**ZnCd3Se4 (Cm): adjusting biaxial strain in the (010) plane to reach a prescribed in-plane stress**

At what biaxial strain in the (010) plane does ZnCd3Se4 (Cm) attain an in-plane stress of −1.056 GPa, to within 0.200 GPa? Calculations with Stillinger-Weber in LAMMPS are used to answer this. Calculations are available only at the following settings: -2, -1, +1 and +2 %.

Starting at −2 %, one obtains −2.286 GPa. The result up to this point is too low. Given that more stretching needs more tensile stress, the setting +1 % is examined next. It gives 1.113 GPa. The last two results, joined by a straight line, point to about −0.9 %. Calculation at the nearest available setting, −1 %, returns −1.139 GPa. This is within the tolerance around the target, and no further runs are needed. The search required three runs in total.